We want a crystal with a lattice thermal conductivity at 300 K of 28.95 W/(m K), within 0.80 W/(m K), from a list of 8 crystals that contain zinc. Method: PBEsol, program: VASP, one candidate per run. The table below gives the Debye temperature of each candidate, taken from earlier calculations.

| candidate | elastic Debye temperature (K) |
|---|---|
| Mg2Zn2CdTe5 (I-4m2) | 190 |
| Zn2Cd2TeS3 (P3m1) | 229 |
| ZnCdTeSe (Pmm2) | 201 |
| ZnCd2Te3 (Imm2) | 178 |
| SrZn2P2 (P-3m1) | 376 |
| ZnHg3S4 (P-43m) | 193 |
| ZnBeS2 (I-42d) | 483 |
| ZnAl2O4 (spinel) | 744 |

The choice is guided by earlier results for crystals that contain zinc, where a higher Debye temperature mostly came with a higher lattice thermal conductivity at 300 K. The first run is ZnHg3S4, giving 1.49 W/(m K). Below target. Next is ZnAl2O4, with a higher Debye temperature (744 K). Result: 29.07 W/(m K). This one fits 28.95 W/(m K) within the tolerance, so the search ends here after two runs.